Matching a required band gap across crystals that contain oxygen

The aim was to find, among 10 crystals that contain oxygen, a crystal whose band gap equals 5.01 eV to within 0.20 eV. Each candidate was calculated in turn using WC in GPAW. For each candidate the mean atomic mass is already available, and the values are listed below.

```
candidate	structure	mean atomic mass (u)
Lu2SeO2	P-3m1	92.2
AgBO2	I-42d	37.7
Li2O	antifluorite	10.0
SiO2	P6_222	20.0
CaCO3	R-3c	20.0
LuTaO4	P-4m2	70.0
ZrSiO4	P-6m2	30.6
Li3BrO	Pm-3m	23.3
PbTiO3	cubic perovskite	60.6
BaTaNO2	P4mm	72.9
```

For crystals that contain oxygen, previous calculations indicate that those with a higher mean atomic mass mostly have a smaller band gap, and the next candidate was chosen on this basis.

The first candidate, SiO2, gave a band gap of 5.59 eV. With the result above the target, the search moved to ZrSiO4, whose mean atomic mass is higher at 30.6 u, and obtained 5.10 eV. As the value lies within the tolerance, this is the crystal sought, found after two runs.